### The lattice parameter a of crystals with the zinc-blende structure: locating a target value

The task is to find, among 8 crystals with the zinc-blende structure, a crystal whose lattice parameter a is 6.5736 Å. A deviation of 0.0200 Å is allowed. The calculations use optB86b-vdW in VASP 6.6.1, one crystal after another. We start from the mean atomic mass, which is known for all candidates:

| candidate | mean atomic mass (u) |
|---|---|
| GaF | 44.4 |
| GaAs | 72.3 |
| HgS | 116.3 |
| BeTe | 68.3 |
| HgSe | 139.8 |
| HgTe | 164.1 |
| BAs | 42.9 |
| GaSb | 95.7 |

To choose, we look at earlier results for crystals with the zinc-blende structure. There, a larger lattice parameter a mostly goes with a higher mean atomic mass. The first candidate is GaSb. Its lattice parameter a comes out as 6.1639 Å. The value falls short of the target. Next is HgSe, with a higher mean atomic mass, namely 139.8 u. The calculation gives 6.2107 Å. The value is below the target. The next candidate should have a higher mean atomic mass. We take HgTe, whose mean atomic mass is 164.1 u. The result is 6.5859 Å. This crystal is the one we were looking for.